We want the share of Cd replaced by Mg at which the volume per atom of CdTe (zinc blende) reaches 34.012 Å³, within 0.050 Å³, and we find it with PET-OMAD-S calculations in UPET. We can only run calculations at 0, 25, 50, 75 and 100 %, so those are the settings we have to work with.

At 75 %, our first calculation gives 33.545 Å³.

We're below the target, but with a single run we can't tell which direction helps. So we run at 25 % and get 34.024 Å³. We are within the tolerance now, so we can stop. In total it takes two runs.